We are looking among 9 crystals that contain bromine for one with a Debye temperature of 156 K, give or take 3 K. Candidates are calculated one by one with PBEsol in VASP.

Here is the mean nearest-neighbour distance of each candidate, taken from earlier calculations:

```json
[
  {"candidate": "Ga4As2BrCl", "structure": "Pm", "mean nearest-neighbour distance (Å)": 2.4490},
  {"candidate": "Cs2InAgBr2Cl4", "structure": "I4/mmm", "mean nearest-neighbour distance (Å)": 2.8114},
  {"candidate": "SrBr2", "structure": "fluorite", "mean nearest-neighbour distance (Å)": 3.1658},
  {"candidate": "Cu4Br3Cl", "structure": "P-43m", "mean nearest-neighbour distance (Å)": 2.3416},
  {"candidate": "Cs2ZrBr6", "structure": "Fm-3m", "mean nearest-neighbour distance (Å)": 2.8864},
  {"candidate": "Cs3RbBr4", "structure": "Pm-3m", "mean nearest-neighbour distance (Å)": 3.5638},
  {"candidate": "CsBaBr3", "structure": "Pnma", "mean nearest-neighbour distance (Å)": 3.2545},
  {"candidate": "K3AgBr4", "structure": "Pm-3m", "mean nearest-neighbour distance (Å)": 3.1529},
  {"candidate": "Rb3BrO", "structure": "Pm-3m", "mean nearest-neighbour distance (Å)": 2.9515}
]
```

For crystals that contain bromine, earlier results point to a trend: as the mean nearest-neighbour distance goes up, the Debye temperature mostly goes down. So a larger mean nearest-neighbour distance suggests a lower Debye temperature, and we pick accordingly.

For the first candidate, Rb3BrO, the Debye temperature is 183 K.

The result is above target, so a larger mean nearest-neighbour distance is called for. SrBr2 has 3.1658 Å and comes out at 172 K.

A linear estimate from the last two points lands at about 3.4775 Å for mean nearest-neighbour distance. The closest remaining candidate is Cs3RbBr4 (3.5638 Å), which gives 118 K.

The straight line through the two most recent results hits the target at about 3.2837 Å in mean nearest-neighbour distance. Nearest remaining is CsBaBr3, at 3.2545 Å, giving 118 K.

That wraps up the search. Going by the results so far and the rule we used to guide it, the crystal we want should have a mean nearest-neighbour distance between 3.1658 Å and 3.2545 Å, but none of the untried candidates falls in that range. The closest result was SrBr2's, at 172 K.